This section finds the biaxial strain in the (11-20) plane at which Mg2Zn3CdSe6 (P3m1) has a minimum direct gap of 2.801 eV, within 0.002 eV. The runs use PBE0@PBE in GPAW. These calculations start from structures relaxed with PBEsol. Runs are available only at -1, -0.5, 0, +0.5 and +1 %.

At 0 %, the first run gives 2.794 eV.

This is too low. One run does not show which way to go. So a second run is made at -0.5 %. It gives 2.801 eV. This meets the target of 2.801 eV within the tolerance. The search is complete.